A search was made for the biaxial strain in the (0001) plane at which the strain normal to the plane of Ga4InSb5 (R3m) equals -0.6 % to within 0.1 %, using PBEsol as implemented in VASP. Calculations are available only at -2, -1, +1 and +2 %, so the search is confined to these settings.

At +2 %, the initial run yields -1.1 %.

It is known that a crystal that is stretched in a plane usually gets thinner across it. As the result so far was too low, the search continued with +1 %, yielding -0.6 %. That result falls within the tolerance, which brought the search to an end.